Question: which of the 9 crystals that contain silver has a bulk modulus of 88.06 GPa, within 3.00 GPa? The bulk modulus is calculated with PBEsol in VASP, one candidate at a time.

The table lists the formation energy of each candidate as obtained in earlier calculations.

| candidate | structure | formation energy (eV/atom) |
|---|---|---|
| CuAgSb2 | P-3m1 | 0.034 |
| Ag3Pt | P6_3/mmc | 0.028 |
| Rb2InAgBr6 | Fm-3m | −1.239 |
| TlAgS2 | I-42d | −0.149 |
| CuAg5Sn2 | Pmm2 | −0.014 |
| Ag2PbS2 | P-3m1 | −0.223 |
| CoAg3 | Cu3Au type | 0.381 |
| MgAl2AgAu2 | P-3m1 | −0.413 |
| NaLiAg2Se2 | P4mm | −0.601 |

The choice is guided by earlier results for crystals that contain silver, in which those with a higher formation energy mostly also have a higher bulk modulus.

For NaLiAg2Se2, the first candidate, the bulk modulus is 43.26 GPa. The result falls short of the target. Next: TlAgS2, whose formation energy is higher (−0.149 eV/atom). Result: 57.68 GPa. Too low. Next candidate, higher in formation energy: CuAgSb2 (0.034 eV/atom), with 88.00 GPa. This meets the target of 88.06 GPa, so the search ends with this crystal.